At which share of Ge replaced by Si does the mean nearest-neighbour distance of Ge5Sn3 (R3) reach 2.5656 Å, within 0.0050 Å? We answered this with calculations using r2SCAN in VASP 6.6.1. Calculations are available only at 0, 20, 60, 80 and 100 %, so the answer is limited to these settings.

The first run, at 100 %, gives 2.4766 Å. With the first run at an extreme setting giving too low a value, there was only one way to go, and 60 % was run next, giving 2.4943 Å. Since the value moved toward the target without reaching it, we went on to 0 %, which yields 2.5688 Å. This lies within the tolerance around the target of 2.5656 Å, so the search ends after three runs. By interpolation between the runs, 2.5656 Å itself corresponds to about 2.6 %.